**Share of As replaced by Si required for a given lattice parameter a of GaAs (zinc blende)**

The target is a lattice parameter a of 5.662 Å ± 0.001 Å for GaAs (zinc blende). The share of As replaced by Si is varied, and each setting is evaluated with r2SCAN in VASP. Only the settings 0, 6.25, 12.5 and 25 % can be used for the runs.

The search was started at 12.5 %, where a value of 5.658 Å was obtained. A value below the target was obtained, and one run alone gives no direction, so 25 % was tried next, with the result 5.653 Å.

A linear estimate from the last two results places the target near 2.5 %. The closest available setting is 0 %, which gave 5.667 Å. Joining the last two results by a straight line puts the target at roughly 8.9 %. At 6.25 %, the nearest available setting, the result was 5.662 Å. The target of 5.662 Å is thereby met within the tolerance, and the search was stopped.